## Solution sheet: minimum direct gap of films with (010) faces

Task: among 9 films with (010) faces, find one with a minimum direct gap of 2.38 eV, within 0.05 eV. Each candidate is calculated in turn with PBEsol in Quantum ESPRESSO.

Earlier calculations give the mean nearest-neighbour distance of each candidate. The table lists them.

| candidate | crystal structure | film | mean nearest-neighbour distance (Å) |
|---|---|---|---|
| ScGaN2(010) | Pmc2_1 | 17.8 Å | 1.98 |
| SnSiO4(010) | P2_1/c | 4.6 Å | 1.76 |
| HfTiO4(010) | P2_12_12 | 10.2 Å | 1.89 |
| Na3PN2O6(010) | Imm2 | 10.5 Å | 1.61 |
| Nb2O5(010) | Pmmn | 12.9 Å | 1.86 |
| Y2Sc2InN5(010) | Immm | 7.0 Å | 2.26 |
| ZnSiAsP(010) | Cc | 11.6 Å | 2.30 |
| Li2NbSbO6(010) | Amm2 | 13.3 Å | 1.89 |
| Al3Ga2P4N(010) | Cm | 3.7 Å | 2.10 |

We choose by mean nearest-neighbour distance. For films with (010) faces, a larger mean nearest-neighbour distance has mostly gone with a smaller minimum direct gap. ScGaN2(010) is calculated first. Its minimum direct gap is 1.91 eV. Below the target. The next candidate, Nb2O5(010), has a smaller mean nearest-neighbour distance of 1.86 Å. It gives 2.27 eV. From the last two results, a straight line points to a mean nearest-neighbour distance near 1.82 Å. SnSiO4(010) is nearest among the rest, at 1.76 Å. It gives 2.23 eV. The result for SnSiO4(010) moved away from the target. This goes against the rule of thumb. So the mean nearest-neighbour distance is not all that counts. The search goes on. To bring the value up, we move to a smaller mean nearest-neighbour distance and take Na3PN2O6(010), at 1.61 Å. The calculation gives 2.41 eV. This crystal matches the target. The search ends.